## A target transverse speed of sound among crystals of three elements

Which of 8 crystals of three elements has a transverse speed of sound of 1.62 km/s, within 0.07 km/s? We calculate the transverse speed of sound candidate by candidate with PET-MAD-S 1.6 in UPET.

The following table gives the mean nearest-neighbour distance of the candidates, as obtained in earlier calculations.

```
candidate	structure	mean nearest-neighbour distance (Å)
Y4P2S3	P-43m	2.674
RbCu4Te3	P4/mmm	2.737
MgCuSe2	P3m1	2.439
Ta3WC4	Pm-3m	2.216
Nb2V2N5	Cm	2.010
Mg2PCl	P3m1	2.499
Cd3Te2Se	Imm2	2.724
Ga5Sb3P2	Imm2	2.460
```

Among crystals of three elements, a larger mean nearest-neighbour distance has mostly gone together with a lower transverse speed of sound in earlier results, and the search makes use of this.

For Mg2PCl, the first candidate, we obtain a transverse speed of sound of 3.09 km/s. This is too high, so we take a crystal with a larger mean nearest-neighbour distance next: RbCu4Te3, whose mean nearest-neighbour distance is 2.737 Å. It gives 1.20 km/s. Drawing a straight line through the last two results, we expect the target at a mean nearest-neighbour distance of about 2.684 Å. The nearest candidate left is Y4P2S3 (2.674 Å), which yields 1.97 km/s. Too high. Next comes Cd3Te2Se, with a larger mean nearest-neighbour distance of 2.724 Å. We obtain 1.52 km/s. After four runs, we stop the search. Judging from the results and the rule that guides the search, the wanted crystal has a mean nearest-neighbour distance between 2.674 Å and 2.724 Å. No remaining candidate has a mean nearest-neighbour distance in this interval. Of the computed crystals, Cd3Te2Se comes closest, with 1.52 km/s.